**Finding a crystal with a set mean nearest-neighbour distance among crystals of space group Cm**

Which of 13 crystals of space group Cm had a mean nearest-neighbour distance of 2.46 Å, within 0.03 Å? We calculated one candidate after another with PET-OMat-S in UPET.

Each candidate's mean atomic mass, known beforehand, is listed here.

```
candidate   mean atomic mass (u)
Si2Ge9Sn                    69.0
MnCo2NiB2                   42.2
PdPt3Si4                   100.5
Ge2BiSbS5                   70.7
Sc3B5N8                     18.8
MgZn5S6                     45.3
VW4Si7Ge3                   80.1
Al5InAs3P3                  47.3
TaSi4C5                     35.3
Sc2AlBP4                    31.4
Mg3Hg3SeS5                  76.2
In4SbAs3                   100.7
Y2Sc3AlN6                   35.3
```

We relied on a trend seen earlier for crystals of space group Cm, where those with a higher mean atomic mass mostly also had a larger mean nearest-neighbour distance. The first candidate was VW4Si7Ge3, with a mean nearest-neighbour distance of 2.60 Å. The value exceeded the target, so we moved to a lower mean atomic mass and took Si2Ge9Sn (69.0 u), which gave 2.47 Å. This was the crystal being looked for, and the search ended there.